# Screening crystals of three elements by transverse speed of sound

Which of these 14 crystals of three elements reaches a transverse speed of sound of 1.770 km/s, within 0.060 km/s? We find out by running PET-MAD-S 1.6 in UPET on one candidate after another.

We start from known values. Earlier calculations give the following volumes per atom:

| candidate | volume per atom (Å³) |
|---|---|
| HgPdP4 (Pc) | 18.5 |
| TaW2N3 (R32) | 10.4 |
| HfTiGe2 (P2_1/m) | 17.2 |
| Ge4Sn7C3 (R3m) | 22.9 |
| Rb2PtCl6 (Fm-3m) | 27.8 |
| CsSnAs (P6_3mc) | 36.1 |
| PaInRu2 (Heusler) | 18.1 |
| CdSiB4 (Pmmm) | 10.2 |
| Cs2SnF6 (Fm-3m) | 21.3 |
| CsKF2 (P4/mmm) | 23.7 |
| Ga3InSb4 (P3m1) | 30.4 |
| Hg4Se3S (P3m1) | 28.9 |
| CdGeB4 (Pmmm) | 10.9 |
| TiTaSi2 (Pmmm) | 15.0 |

Earlier results give a guide for crystals of three elements: when the volume per atom is larger, the transverse speed of sound is mostly lower. Starting with Hg4Se3S, we get 1.371 km/s. That is too low, so next we take a crystal with a smaller volume per atom: CsKF2, whose volume per atom is 23.7 Å³. It gives 1.752 km/s. So this is the crystal we wanted, and the search ends here.